The question was which of 9 crystals of four elements had a density of states near the Fermi level of 0.48 states/eV per atom, within 0.01 states/eV per atom. The density of states near the Fermi level was calculated for one candidate at a time with MS2 in VASP. Before these calculations, the structures had been relaxed using r2SCAN+D3(BJ). The following table lists the known mean atomic mass of each candidate.

| candidate | structure | mean atomic mass (u) |
|---|---|---|
| Hg2GeSnO5 | P3m1 | 74.72 |
| HfTaSnSe6 | P3m1 | 105.78 |
| HfTaSnTe6 | P3m1 | 138.19 |
| HfTaSnS6 | P3m1 | 74.50 |
| MgHg2SnO5 | P3m1 | 69.35 |
| HfWTeS3 | P3m1 | 97.69 |
| WSnTeS3 | P3m1 | 87.72 |
| ZnCuSn2O4 | P4mm | 53.79 |
| TiWTeS3 | P3m1 | 75.91 |

The choice was guided by earlier results for crystals of four elements, in which a higher mean atomic mass mostly went with a higher density of states near the Fermi level.

The search began with Hg2GeSnO5, which gave 0.15 states/eV per atom. This was too low, so a crystal with a higher mean atomic mass was tried next: HfTaSnSe6, with a mean atomic mass of 105.78 u. It gave 0.29 states/eV per atom. Since the result was too low, the next candidate was chosen with a higher mean atomic mass. This was HfTaSnTe6 (138.19 u), which gave 0.48 states/eV per atom. It was thus the crystal the search had aimed at, and no further candidates were examined.